One candidate at a time, the density of 12 crystals that contain germanium is calculated with PBE+D2 in Quantum ESPRESSO 7.5 until one comes to 3.62 g/cm³, within 0.10 g/cm³. Each candidate's mean atomic mass is available in advance, as listed here.

```
candidate           mean atomic mass (u)
Si4Ge3C (P-43m)                       43
GeSnSe2 (R-3m)                        87
GeO2 (Fd-3m)                          35
Sc2Ge2Te5 (P-3m1)                     97
NiGe (CsCl type)                      66
Sc2Ge2Se5 (P-3m1)                     70
Sc2Ge2S5 (P-3m1)                      44
SiGe (zinc blende)                    50
GeSnTe2 (R-3m)                       112
Si2GeC (P-4m2)                        35
GeSnS2 (R-3m)                         64
Si4GeC3 (P-43m)                       28
```

Trend from earlier results, limited to crystals that contain germanium: higher mean atomic mass, mostly higher density. Candidates are picked accordingly.

For GeSnSe2, the first candidate, the density comes out as 6.09 g/cm³.

Since the value is above the target, a candidate with a lower mean atomic mass follows: Sc2Ge2S5, at 44 u. Result: 3.57 g/cm³.

It matches the target of 3.62 g/cm³. Search complete after two runs.